A target minimum direct gap among films with (11-20) faces that contain selenium

Question: which of 12 films with (11-20) faces that contain selenium has a minimum direct gap of 2.06 eV, within 0.08 eV? The minimum direct gap is calculated with r2SCAN in the unnamed plane-wave code, one candidate at a time. Earlier calculations give the mean nearest-neighbour distance of each candidate:

\begin{tabular}{lrrr}
\hline
candidate & crystal structure & film & mean nearest-neighbour distance (Å) \\
\hline
MgZnSeS(11-20) & P3m1 & 12.1 Å & 2.38 \\
Zn2SeS(11-20) & P3m1 & 9.9 Å & 2.33 \\
Zn2Cd3Se2S3(11-20) & R3m & 6.1 Å & 2.40 \\
Be3CdSeS3(11-20) & R3m & 9.0 Å & 2.15 \\
Mg2Hg2SeS3(11-20) & R3m & 6.3 Å & 2.44 \\
CuGeAsSe(11-20) & R3m & 3.9 Å & 2.34 \\
GeSn4Te4Se(11-20) & R3m & 8.7 Å & 2.85 \\
Mg2Zn2SeS3(11-20) & P3m1 & 7.9 Å & 2.34 \\
Zn2BeSe2S(11-20) & P3m1 & 7.6 Å & 2.24 \\
ScInSe2(11-20) & R3m & 3.8 Å & 2.70 \\
ZnSe(11-20) & R3m & 6.0 Å & 2.39 \\
Cd3SeS2(11-20) & P-3m1 & 7.7 Å & 2.58 \\
\hline
\end{tabular}

In earlier results for films with (11-20) faces that contain selenium, mean nearest-neighbour distances and minimum direct gaps mostly move in opposite directions. A larger mean nearest-neighbour distance thus suggests a smaller minimum direct gap.

1. First candidate: MgZnSeS(11-20), with 3.00 eV.
2. The result is above the target. A larger mean nearest-neighbour distance is needed, so Cd3SeS2(11-20) (2.58 Å) comes next and gives 0.61 eV.
3. By a straight line through the last two points, the target lies near a mean nearest-neighbour distance of 2.46 Å. Mg2Hg2SeS3(11-20), with 2.44 Å, comes closest and gives 2.07 eV.

This matches the target of 2.06 eV, so this crystal is the one sought. The search ends after three runs.